**Which of the crystals that contain phosphorus has the wanted minimum direct gap**

The target was a minimum direct gap of 0.323 eV, within 0.070 eV. The candidates were 8 crystals that contain phosphorus. I calculated one at a time, with r2SCAN+D3(BJ) in the unnamed plane-wave code.

Earlier calculations give the formation energy for each candidate:

```
candidate	structure	formation energy (eV/atom)
Al4AsP3	Cm	-0.69
AsPTe3	C2/m	0.11
Ga7As6P	R3	-0.46
In7As6P	R3	-0.37
Al3PN2	Amm2	-0.35
AlGa4P5	Imm2	-0.56
In2AsP	P-4m2	-0.36
Al7As6P	R3	-0.62
```

Among crystals that contain phosphorus, a higher formation energy mostly goes with a smaller minimum direct gap. That guides the choice here.

Ga7As6P came first, with a result of 1.273 eV. The result was above the target. So I went to a higher formation energy and chose Al3PN2 (-0.35 eV/atom). That gave 1.094 eV. Too high. Next was AsPTe3, with a higher formation energy of 0.11 eV/atom. The result was 0.296 eV. This one fits, so I stopped here.